The task is to pick, from 12 films that contain gallium, a crystal whose ionisation energy is 5.748 eV, within 0.070 eV. The ionisation energy is computed with HSE06@PBE in GPAW 26.7.0, one candidate after another. For the structures themselves, a relaxation with PBE was done first, and these calculations start from it.

For each candidate we already have the band gap from earlier calculations:

| candidate | crystal structure | film | band gap (eV) |
|---|---|---|---|
| Ga3AlN4(11-20) | P3m1 | 4.8 Å | 2.5 |
| CaGaGeH(11-20) | P3m1 | 6.2 Å | 0.8 |
| Ga2InN3(100) | Cmc2_1 | 5.0 Å | 2.1 |
| GaIn2P3(100) | I-4m2 | 6.1 Å | 1.2 |
| GaPSe4(100) | I-4 | 12.0 Å | 2.2 |
| Ga3In2P5(010) | Cm | 6.0 Å | 1.2 |
| GaAlN2(100) | Pmn2_1 | 6.3 Å | 3.5 |
| Al2GaP3(010) | Cc | 5.8 Å | 1.1 |
| Al2Ga2PN3(110) | Fmm2 | 4.8 Å | 1.8 |
| AlGa2SbP2(100) | I-4m2 | 8.1 Å | 1.3 |
| GaInTeSe(100) | C2 | 4.2 Å | 1.9 |
| Ga2SeS2(100) | Imm2 | 3.7 Å | 3.5 |

Among films that contain gallium, the earlier results show a trend: a larger band gap mostly comes with a higher ionisation energy. This tells us where to look.

The first candidate is CaGaGeH(11-20), with an ionisation energy of 4.255 eV. That falls short, so the next candidate is GaPSe4(100), with a larger band gap of 2.2 eV. Its result is 6.451 eV. A linear estimate based on the last two results points to a band gap of around 1.8 eV. I took Al2Ga2PN3(110), whose band gap of 1.8 eV is closest, and got 5.275 eV. Since the result is too low, I moved to a crystal with a larger band gap, namely Ga2InN3(100) (2.1 eV), which gives 6.731 eV. Drawing a straight line through the last two points, the target corresponds to a band gap near 1.9 eV. The nearest remaining crystal is GaInTeSe(100) (1.9 eV), which gives 5.685 eV. With this result the crystal counts as a match for 5.748 eV, and no further candidates need to be checked.